This example searches 14 crystals that contain selenium for a minimum direct gap of 1.434 eV, within 0.070 eV. Using ABINIT 10.8.3 with PBE, we calculate the candidates one by one. These calculations start from structures that had been relaxed with PBEsol, not with the method used for the values themselves. The mean atomic mass is already known for every candidate and is listed in the table below.

```
candidate    structure  mean atomic mass (u)
ZnCdSe2           P3m1                    84
ZrSnSe4            I-4                    88
CdPb3Se3S          R3m                   125
Mg2Cd2TeSe3       P3m1                    80
Zn2SeS            P3m1                    60
Mg5SeS4          I-4m2                    33
CdPbTeSe          P3m1                   132
MgSe         rock salt                    52
Pb2SeS            P3m1                   131
Be4TeSe3         P-43m                    50
KLuHf2Se6         Amm2                   104
ZnSe          wurtzite                    72
Cd5SeS4          I-4m2                    77
Zn3BeSeS3          R3m                    48
```

Earlier results for crystals that contain selenium show that those with a higher mean atomic mass mostly have a smaller minimum direct gap, and this guides the choice of candidates. For the first candidate, Zn3BeSeS3, the minimum direct gap is 1.939 eV. This is above the target. A higher mean atomic mass should help. ZnSe has a mean atomic mass of 72 u, and its result is 1.391 eV. This matches the target within the tolerance, so this crystal is the one we were looking for.